### Finding a set maximum zone-centre phonon frequency without LO shift among crystals that contain tin

Task: among 9 crystals that contain tin, find one with a maximum zone-centre phonon frequency without LO shift of 722 cm⁻¹, within 20 cm⁻¹. Method: SevenNet-l3i5. Program: SevenNet. One candidate per run. For each candidate, earlier calculations provide the mean nearest-neighbour distance. These values are listed below.

| candidate | mean nearest-neighbour distance (Å) |
|---|---|
| SnO2 (rutile) | 2.09 |
| NaLaSn2O6 (I-42m) | 2.17 |
| Sn2CO (R-3m) | 2.44 |
| Ba3HfSn2O9 (P4/mmm) | 2.27 |
| SnS2O6 (Pa-3) | 1.61 |
| LaSn2PbO6 (R32) | 2.21 |
| Si4Ge5Sn (Cm) | 2.44 |
| NiCuSn8 (C222) | 2.76 |
| Cu2AgSn (Heusler) | 2.76 |

The choice uses a trend seen before in crystals that contain tin. Crystals of this kind with a larger mean nearest-neighbour distance mostly have a lower maximum zone-centre phonon frequency without LO shift. Run 1 is for Si4Ge5Sn. It gives 344 cm⁻¹. Below the target. Next candidate: SnO2, with a smaller mean nearest-neighbour distance of 2.09 Å. Result: 724 cm⁻¹. This is the crystal we were looking for. No further candidate is needed.